At which biaxial strain in the (001) plane does the density of Mn2Fe3Ni7 (Fmmm) reach 8.656 g/cm³, within 0.010 g/cm³? To answer this, we ran PBEsol calculations in VASP 6.6.1. Runs exist for -1, -0.5, 0, +0.5 and +1 % and for no other settings.

The search begins at -0.5 %, with a result of 8.831 g/cm³. The value so far is too high. Since stretching a crystal usually lowers its density, the next setting to try is +0.5 %, which gives 8.716 g/cm³. The last two points, joined by a straight line, hit the target at about +1.02 %. At +1 %, the nearest setting on offer, the result is 8.656 g/cm³. This is close enough to the target of 8.656 g/cm³, and the search ends after three runs.